Which of 14 crystals of the WC type has a volume per atom of 14.17 Å³, within 0.40 Å³? The volume per atom is calculated for one candidate at a time with r2SCAN in VASP.

Known values of mean atomic mass for the candidates are as follows.

```
candidate  mean atomic mass (u)
AgRh                     105.39
TiAu                     122.42
KPt                      117.09
HfS                      105.28
NiO                       37.35
CoIr                     125.58
ZrC                       51.62
MoP                       63.46
WC                        97.93
TiAl                      37.42
MnZn                      60.16
CuPb                     135.37
PtSe                     137.03
CrN                       33.00
```

Earlier results for crystals of the WC type show that those with a higher mean atomic mass mostly have a larger volume per atom, which guides the choice of candidates. The first candidate, TiAu, gives a volume per atom of 17.37 Å³. Too high, so the search turns to a lower mean atomic mass, choosing HfS (105.28 u), which gives 17.02 Å³. To lower the result, MnZn, with a lower mean atomic mass of 60.16 u, is calculated next: 14.54 Å³. This crystal is therefore the one sought, and the search ends.